Sought: the strain along [0001] under uniaxial stress at which W5Mo2N7 (P-6m2) has a mean nearest-neighbour distance of 2.1721 Å, within 0.0008 Å. Calculations with PBEsol in VASP. Runs are possible only at -2, -1, 0, +1 and +2 %.

Starting at 0 %, the result is 2.1638 Å. The value so far is too low. Since stretching a crystal usually moves its atoms apart, the next setting is +1 %, which gives 2.1677 Å. A straight line through the last two runs reaches the target at about +2.1 %. The nearest available setting, +2 %, gives 2.1719 Å. The search is complete after three runs, as this result lies within tolerance.